At which pressure would the density of Cu3Sn (Pmmn) come to 9.345 g/cm³, within 0.030 g/cm³? This was determined by MACE-MPA-0 calculations in MACE. Only the settings 0, 3, 6 and 9 GPa were available for the runs.

At 3 GPa, the first run gave 9.132 g/cm³.

The current value was too low, and pressure raises the density. Accordingly, 6 GPa was chosen as the next setting. Its run gave 9.334 g/cm³. This value was accepted as within the tolerance, which ended the search.